The question is: what biaxial strain in the (010) plane brings the density of Ge2SeS (Pmn2_1) to 5.03 g/cm³, to within 0.02 g/cm³? The calculations use rev-vdW-DF2 in VASP 6.6.1. Runs can be done at -3, -1.5, 0, +1.5 and +3 %, and at no other setting.

At 0 %, the first run gives 4.77 g/cm³. At this point the result is too low. It is known that stretching a crystal usually lowers its density. Applying this, the next setting is -1.5 %, and the run gives 4.89 g/cm³. The linear estimate from the last two runs is about -3.3 %. At -3 %, the nearest available setting, the result is 5.02 g/cm³. This result is within the tolerance, and the search ends after three runs.